At which biaxial strain in the (100) plane does the density of NbW2Si3Ge3 (I4mm) reach 9.483 g/cm³, within 0.030 g/cm³? We answer this with PET-OMAD-S calculations in UPET 0.3.1. Calculations are available only at -2, -1, 0, +1 and +2 %.

Starting from 0 %, the calculation gives 9.733 g/cm³. The value obtained so far is too high. It is known that stretching a crystal usually lowers its density, so the search moves to +1 % and obtains 9.605 g/cm³.

Linear estimation from the two latest runs gives about +2.0 %. The nearest available setting is +2 %, which returns 9.480 g/cm³. No further adjustment is required, as this result meets the tolerance.

All runs described above are listed below in the order performed.

| strain (%) | density (g/cm³) |
|---|---|
| 0 | 9.733 |
| 1 | 9.605 |
| 2 | 9.480 |